The task is to identify, from 13 crystals that contain gallium, a crystal whose band gap equals 4.794 eV within 0.200 eV. I proceed candidate by candidate, calculating the band gap with HSE06 in VASP 6.6.1. The crystal structures used here had previously been relaxed with PBE.

The table below gives the mean atomic mass of every candidate, which was known before the search began.

\begin{tabular}{lrr}
\hline
candidate & structure & mean atomic mass (u) \\
\hline
Al3Ga2P5 & I-4m2 & 37.5 \\
LiGaSe2 & R3m & 58.7 \\
GaIn2BiO6 & R3 & 60.4 \\
GaSb7As4P4 & Pmm2 & 84.1 \\
AlGaAsN & P3m1 & 46.4 \\
Ga3Sb2P & I-4m2 & 80.6 \\
AlGa3O6 & R3 & 33.2 \\
ScAl2GaO6 & R3 & 26.5 \\
Al2GaInN4 & P-42m & 36.8 \\
Ga2In4Sb3As3 & P-4m2 & 99.1 \\
Al2GaAs2N & P3m1 & 47.9 \\
Ga6AsP5 & P3m1 & 54.0 \\
ScGa2BAs4 & Pm & 61.9 \\
\hline
\end{tabular}

Among crystals that contain gallium, a higher mean atomic mass has mostly gone together with a smaller band gap in earlier results, and I let this guide my choice.

1. I began with Al2GaInN4, for which the band gap comes out as 2.968 eV.
2. Too low. The next choice is therefore ScAl2GaO6, with a lower mean atomic mass of 26.5 u. Its result is 5.957 eV.
3. From the last two results, a linear estimate gives a mean atomic mass of about 30.5 u for the target. The candidate left with the closest mean atomic mass is AlGa3O6 (33.2 u), and it gives 4.809 eV.

This crystal is the one sought, and three runs were enough to find it.